Using VASP with PBE, we calculate the defect formation energy of 14 point defects in crystals that contain titanium, one at a time, until one reaches −1.847 eV within 0.400 eV. From earlier calculations, the candidates have the following values of outward shift of the neighbours.

```
candidate,crystal structure,defect,mean outward shift of neighbours (Å)
TiWN2,Cm,"Ti vacancy (site 1 of 2), cell of 23 atoms",0.093
HfTi2N3,P-3m1,"N vacancy (next to 3 Hf and 3 Ti), cell of 23 atoms",0.038
TiMoC2,R-3m,"Ti-on-Mo antisite, cell of 28 atoms",-0.017
ZrHfTi2Se8,Pm,"Hf-on-Ti antisite (site 2 of 2), cell of 24 atoms",0.061
Ti3CN2,P-3m1,"N vacancy, cell of 23 atoms",0.066
TiAl6W,C2/m,"Al vacancy (next to 8 Al, 2 Ti and 2 W), cell of 23 atoms",-0.026
Hf3TiN4,I4/mmm,"Hf vacancy (site 1 of 2), cell of 31 atoms",0.059
TiAl5CoMo,P4/mmm,"Co-on-Al antisite (next to 8 Al and 4 Mo), cell of 32 atoms",-0.032
Ti3NbCN3,R3m,"N-on-C antisite, cell of 32 atoms",0.025
SrTiO3,Amm2,"Ti vacancy, cell of 29 atoms",0.123
Hf2TiC3,P-3m1,"Ti vacancy, cell of 23 atoms",0.087
Hf2Ti2CN3,R-3m,"N vacancy (next to 6 Ti), cell of 31 atoms",0.104
TiTa2NbAl12,Pmmm,"Nb-on-Al antisite (site 1 of 6), cell of 32 atoms",0.020
Ti4TaNbRu6,I4mm,"Ta-on-Ti antisite (site 3 of 4), cell of 24 atoms",0.015
```

We are guided by a trend from earlier results for point defects in crystals that contain titanium: a larger outward shift of the neighbours mostly comes with a higher defect formation energy.

The N vacancy in Ti3CN2 comes first, and its defect formation energy is 2.543 eV. To bring the value down, the search moves to a smaller outward shift of the neighbours and takes the Nb-on-Al antisite in TiTa2NbAl12 (0.020 Å), which gives 0.760 eV. The result is above the target. Next is the Ti-on-Mo antisite in TiMoC2, with a smaller outward shift of the neighbours of −0.017 Å, giving −1.823 eV. This crystal is the one we were looking for, and the search ends here after three runs.